The question is which of 11 films that contain tin has a surface energy of 1.265 J/m², within 0.040 J/m². The surface energy is calculated with MACE-MPA-0 in MACE, one candidate at a time.

Earlier calculations give the mean nearest-neighbour distance for every candidate. The table lists them.

\begin{tabular}{lrrr}
\hline
candidate & crystal structure & film & mean nearest-neighbour distance (Å) \\
\hline
SnPbTe2(010) & C2/m & 9.2 Å & 3.025 \\
SnSb(110) & rock salt & 4.3 Å & 2.920 \\
SnPbTeS(11-20) & R3m & 11.0 Å & 2.796 \\
SnPb2Te2Se(11-20) & P-3m1 & 8.9 Å & 2.949 \\
Zn2GeSn2O8(100) & C2/m & 15.6 Å & 1.968 \\
Cu3AuSn4(10-10) & P-3m1 & 11.0 Å & 2.634 \\
TiSnO4(100) & Pmn2\_1 & 9.2 Å & 1.912 \\
AlAuSn2(11-20) & P-3m1 & 6.8 Å & 2.774 \\
ScTaPd2Sn2(11-20) & R3m & 8.9 Å & 2.659 \\
Mg3Sn(0001) & P6\_3/mmc & 7.7 Å & 3.160 \\
Hf2CoAuSn2(11-20) & R3m & 8.8 Å & 2.600 \\
\hline
\end{tabular}

For films that contain tin, earlier results link the mean nearest-neighbour distance to the surface energy. A larger mean nearest-neighbour distance mostly means a lower surface energy. Candidates are chosen accordingly. The search starts with SnPbTe2(010). The calculated surface energy is 0.179 J/m². Since the value is too low, Zn2GeSn2O8(100) follows. Its mean nearest-neighbour distance of 1.968 Å is smaller. The calculation gives 0.258 J/m². The result falls short. The search moves to a smaller mean nearest-neighbour distance. The candidate is TiSnO4(100), at 1.912 Å. The result is 1.268 J/m². This crystal is the one sought. The search ends after three runs.